At what biaxial strain in the (0001) plane is the in-plane stress of Pd4Se3S5 (R3) −1.0 GPa, to within 0.2 GPa? We find out with PBEsol calculations in GPAW 26.7.0. Runs are possible only at -1.6, -0.8, +0.8 and +1.6 %.

The first run, at +1.6 %, gives 2.0 GPa.

The value so far is too high. Since more stretching needs more tensile stress, the next run uses −0.8 %. It gives −1.1 GPa.

The value falls within the tolerance. No further run is needed.